## Screening crystals that contain gallium by effective electron mass

Among 11 crystals that contain gallium, the aim was to find one whose effective electron mass is 0.076 mₑ, give or take 0.007 mₑ. Each candidate was calculated in turn with PBEsol, using VASP. The candidates' band gaps, from calculations done earlier, are set out in this table:

```
candidate             band gap (eV)
Al2Ga2CO4 (Cc)                  3.3
ZnAlGaSe4 (I-4)                 1.9
Y4AlGa3N8 (P3m1)                1.2
Ga2O3 (Cmc2_1)                  2.5
Ga5BP6 (Cm)                     1.1
GaAl3N4 (Pm)                    3.4
Y2GaTlO6 (R3)                   1.6
GaInO3 (Pnma)                   1.8
GaAgTeS (I2_12_12_1)            0.5
Rb4AlGa3O8 (P-4m2)              2.8
Al2GaInN4 (R3m)                 1.0
```

Among crystals that contain gallium, a larger band gap usually goes with a larger effective electron mass, at least in earlier results. That steered which candidates I picked.

GaInO3 was calculated first and gave an effective electron mass of 0.174 mₑ. That is too high, so the next candidate had a smaller band gap: Al2GaInN4, at 1.0 eV. It gave 0.183 mₑ. The value for Al2GaInN4 moved away from the target rather than towards it, a sign that the band gap alone doesn't decide things. Being above the target, this pointed towards a smaller band gap, so I took GaAgTeS next, with a band gap of 0.5 eV, and got 0.079 mₑ. With 0.079 mₑ, GaAgTeS is within range of 0.076 mₑ, which ended the search after three runs.